# Finding the wanted elastic constant C33 among crystals of space group P6/mmm

This exercise looks for an elastic constant C33 of 302.3 GPa, within 10.0 GPa, among 11 crystals of space group P6/mmm. Candidates are run one after the other with SevenNet-0 in SevenNet 0.13.0. Earlier calculations give the mean nearest-neighbour distance for every candidate. These values are collected in the following table.

| candidate | mean nearest-neighbour distance (Å) |
|---|---|
| SrPt6B2 | 2.27 |
| Pb2Bi | 3.33 |
| BaGa5 | 2.88 |
| RbSrAu10 | 2.94 |
| AlB2 | 1.95 |
| Mn3CdGe2 | 2.51 |
| MgB2 | 2.02 |
| SrScCu10 | 2.56 |
| CdFe | 2.68 |
| TaB2 | 2.01 |
| TiB2 | 1.96 |

The search is guided by earlier results for crystals of space group P6/mmm: where the mean nearest-neighbour distance is larger, the elastic constant C33 is mostly lower.

First we calculate RbSrAu10: the elastic constant C33 is 148.3 GPa. Since the value is below the target, the next choice is SrPt6B2, whose mean nearest-neighbour distance is smaller at 2.27 Å. The result is 302.1 GPa. With this result the target of 302.3 GPa is met, and the search among the crystals is complete.